At what biaxial strain in the (001) plane does the mean nearest-neighbour distance of Mg4Te3S (Cm) reach 2.612 Å, within 0.001 Å? We answer this with PET-OMAD-S calculations in UPET. Calculations can only be run at the following settings: -1.5, -0.75, 0, +0.75 and +1.5 %.

We started at -0.75 %, which gives 2.617 Å. So far the result is too high, and stretching a crystal usually moves its atoms apart. That points to -1.5 %, which gives 2.612 Å. With 2.612 Å at -1.5 %, the target of 2.612 Å is met after two runs.